Which of 13 crystals of the WC type has a mean nearest-neighbour distance of 2.97 Å, within 0.04 Å? We calculate the mean nearest-neighbour distance one candidate at a time with MACE-MPA-0 in MACE. Known values of the mean atomic mass for the candidates:

| candidate | mean atomic mass (u) |
|---|---|
| SnSb | 120 |
| ZnCo | 62 |
| ErY | 128 |
| TiV | 49 |
| InSb | 118 |
| TaCu | 122 |
| AgSn | 113 |
| MoP | 63 |
| TiO | 32 |
| LuY | 132 |
| TiIn | 81 |
| TiP | 39 |
| GaSb | 96 |

We use a trend from earlier results for crystals of the WC type: where the mean atomic mass is higher, the mean nearest-neighbour distance is mostly larger.

The search begins with TiP. The result is 2.51 Å. That falls short. A higher mean atomic mass should help, so we take TiIn with 81 u. It yields 3.00 Å. That matches 2.97 Å. The search ends after two runs.